## Strain along [001] under uniaxial stress needed for a given volume per atom in Nb5Ga13 (Cmmm)

At which strain along [001] under uniaxial stress does Nb5Ga13 (Cmmm) reach a volume per atom of 15.52 Å³, within 0.01 Å³? Runs with PET-OMAD-S in UPET 0.3.1 answer this. The grid of settings is fixed at -3, -2, -1 and 0 %, so every run has to use one of these.

At 0 % the result is 15.66 Å³. As stretching a crystal usually gives it more volume, a value that is too high calls for a step toward −2 %. That run gives 15.57 Å³.

Drawing a line through the last two results gives about −3.1 %. At −3 % the result is 15.52 Å³. Close enough to the target of 15.52 Å³. Search finished.